We look for the biaxial strain in the plane normal to [001] at which the energy above the undeformed crystal of AgInTe2 (chalcopyrite) reaches 4.1 meV/atom, within 0.3 meV/atom, and answer this with PBEsol calculations in the unnamed code. We restrict the search to +0.75, +1.5, +2.25 and +3 %, since the setup allows runs at these settings only.

We begin with a run at +3 %, which gives 7.3 meV/atom.
The current value is too high, and the energy rises as the crystal is deformed further. The next run therefore uses +1.5 % and returns 1.9 meV/atom.
With the target bracketed by +1.5 % and +3 %, we choose +2.25 % next and obtain 4.2 meV/atom.
The result matches 4.1 meV/atom within the tolerance, and the search stops after three runs.